For AgMo (Cmmm), the biaxial strain in the (100) plane is varied until the mean nearest-neighbour distance equals 2.682 Å within 0.001 Å. All runs use MACE-MPA-0 in MACE 0.3.16. Runs are restricted to the settings -2, -1, 0, +1 and +2 %.

The first run is made at -1 %. Result: 2.678 Å. The result falls short of the target. To learn the direction, a second run is made at -2 %. It gives 2.682 Å. The target is reached within the tolerance, and the search is stopped.